The objective is a mean nearest-neighbour distance of 2.46 Å for PbO (Pbcm), to within 0.02 Å, by adjusting the share of Pb replaced by Ba. Each run is an HSE06+D3 calculation in VASP. Only the following settings can be evaluated: 0, 25, 50, 75 and 100 %.

A first calculation at 25 % yields 2.25 Å. The value is too low, and one run alone does not indicate the direction of change. A second run at 0 % gives 2.22 Å. The step proved to be in the wrong direction. A run at 75 %, on the opposite side, yields 2.50 Å. The results at 25 % and 75 % lie on either side of the target. A run at 50 %, between them, gives 2.40 Å. The neighbouring settings 50 % and 75 % give results on either side of 2.46 Å, and both miss the tolerance. The best available setting is therefore 75 %, with 2.50 Å. On a straight line between the two results, the target corresponds to about 65 %.

All runs discussed in the preceding text are summarized in the table below, in order of execution.

| share replaced (%) | mean nearest-neighbour distance (Å) |
|---|---|
| 25 | 2.25 |
| 0 | 2.22 |
| 75 | 2.50 |
| 50 | 2.40 |